To establish the biaxial strain in the (001) plane at which the volume per atom of GaInAg2Te4 (Ama2) equaled 33.86 Å³ to within 0.04 Å³, a series of PBE calculations was run in VASP. Only the settings -2, -1, 0, +1 and +2 % were available for the calculations.

A first calculation was performed at 0 % and yielded 33.65 Å³. Because stretching a crystal usually gives it more volume and the last result was too low, the search proceeded to +2 %. This run gave 34.05 Å³. Drawing a straight line through the last two points gave an estimate of about +1.1 %. The nearest available setting was +1 %, which gave 33.86 Å³. This met the target of 33.86 Å³ within the tolerance, completing the search after three runs.